Setting the pressure to get the target volume per atom for ZrC (rock salt)

To see where the volume per atom of ZrC (rock salt) comes to 13.181 Å³ within 0.050 Å³, I varied the pressure and calculated each case with PET-MAD-S 1.6 in UPET. Any run I do has to be at one of 0, 5, 10, 15 and 20 GPa, as no other settings are possible.

Starting at 5 GPa, I got a value of 12.874 Å³. The last result was too low, and since pressure lowers the volume per atom, 0 GPa was the sensible next setting. That run gave 13.176 Å³. Close enough to the target, so I stopped here.